**Which of the crystals of four elements has the wanted volume per atom**

Question: which of these 11 crystals of four elements reaches a volume per atom of 19.0 Å³, within 0.4 Å³? I answer it by calculating candidates one by one with PBE+D3(BJ) in VASP. Known in advance is the mean atomic mass of each candidate, as follows.

\begin{tabular}{lr}
\hline
candidate & mean atomic mass (u) \\
\hline
TiMoSe2S2 (P3m1) & 61 \\
TaSnTeS3 (P3m1) & 87 \\
ZrHfV2Te8 (P2/m) & 116 \\
HfPt2Se5S (Cm) & 111 \\
Al2B4AsN5 (Amm2) & 20 \\
ZrHfVTe6 (P3m1) & 121 \\
BiSbTeSe2 (R3m) & 123 \\
VMoSe3S (P3m1) & 69 \\
NaAlBrN (R3m) & 36 \\
GaIn3Te2S2 (P3m1) & 92 \\
AlGa3In2As6 (P31m) & 76 \\
\hline
\end{tabular}

Among crystals of four elements, a higher mean atomic mass has mostly gone with a larger volume per atom in earlier results, and this guides my choice. The first candidate is TaSnTeS3. Its volume per atom is 22.0 Å³. The result is above the target. Next I try TiMoSe2S2, whose mean atomic mass is lower (61 u), and obtain 19.0 Å³. The result is within the tolerance, so this is the crystal I wanted.